Worked example: which biaxial strain in the (11-20) plane yields the wanted volume per atom for Al2SbAs (R3m)

Exercise: find the biaxial strain in the (11-20) plane for which the volume per atom of Al2SbAs (R3m) equals 25.89 Å³ to within 0.05 Å³. We use LDA, as implemented in SIESTA 5.4.2. The allowed settings are -1, 0, +1 and +2 %, and no others.

We begin at 0 %. The result is 25.54 Å³. Physics helps here: stretching a crystal usually gives it more volume. The current value is too low. So we move to +2 %. Its result is 26.26 Å³. From the last two points, a straight line predicts the target at roughly +1.0 %. We choose +1 %, which is closest. The result is 25.89 Å³. This is within the tolerance. The search ends here.